**A search over biaxial strain in the (001) plane for a target mean nearest-neighbour distance in InP (zinc blende)**

We want to find the biaxial strain in the (001) plane at which InP (zinc blende) has a mean nearest-neighbour distance of 2.582 Å, to within 0.001 Å. The calculations are done with GFN1-xTB in tblite. Each run must use one of the settings -1.5, -0.75, 0, +0.75 and +1.5 %. Other settings are not available.

We start at 0 % and obtain 2.587 Å. Known from physics: stretching a crystal usually moves its atoms apart. With the current value too high, the search moves to -1.5 % and obtains 2.578 Å.

A straight line through the last two runs reaches the target at about -0.83 %. The nearest available setting is -0.75 %, which gives 2.582 Å. The result is within the tolerance, which completes the search. In total we made three runs.